Here's the question. We have 12 crystals that contain caesium. Which one has a band gap of 1.329 eV, within 0.200 eV? We calculate the band gap with PBEsol in VASP, one candidate at a time.

Earlier calculations gave the formation energy for every candidate. The table lists them.

| candidate | formation energy (eV/atom) |
|---|---|
| CsCaF3 (cubic perovskite) | -3.496 |
| CsZnP (P-6m2) | -0.412 |
| CsPbIBr2 (Imma) | -1.320 |
| Cs2Al2As2O7 (Imm2) | -2.189 |
| Cs2SnPbBr6 (P4/m) | -1.386 |
| Cs2InAgClF5 (I4mm) | -2.195 |
| Cs2LiAlH6 (Fm-3m) | -0.274 |
| CsNaGeF6 (F-43m) | -2.727 |
| Cs2NbW2SbO12 (C2/m) | -2.272 |
| CsLaSe2 (R-3m) | -1.790 |
| CsSrBrCl2 (P4mm) | -2.266 |
| Cs3GaO3 (C2/m) | -1.619 |

Here is a useful trend. Among crystals that contain caesium, when the formation energy is higher, the band gap is mostly smaller. Earlier results show this. We follow it. First candidate: Cs2NbW2SbO12. Result: 2.934 eV. That's above the target. We go for a higher formation energy: Cs3GaO3, with -1.619 eV/atom. Result: 2.866 eV. The value is too high, so we move to a higher formation energy. We take CsPbIBr2 (-1.320 eV/atom) and get 1.290 eV. Good. This is the crystal we wanted.